## The biaxial strain in the (0001) plane that gives Si3Sn2Pb3 (R3m) a chosen density

Runs with PBEsol in CP2K search for the biaxial strain in the (0001) plane that brings the density of Si3Sn2Pb3 (R3m) to 5.857 g/cm³, within 0.020 g/cm³. At -2, -1, 0, +1 and +2 % a run is possible, and at no other setting.

Starting at 0 % yields 6.023 g/cm³. So far the result is too high, and stretching a crystal usually lowers its density. That points to +1 %, which gives 5.937 g/cm³. A straight line through the last two runs reaches the target near +1.9 %. The nearest available setting is +2 %, which gives 5.853 g/cm³. That is within the tolerance of the target, so the search ends.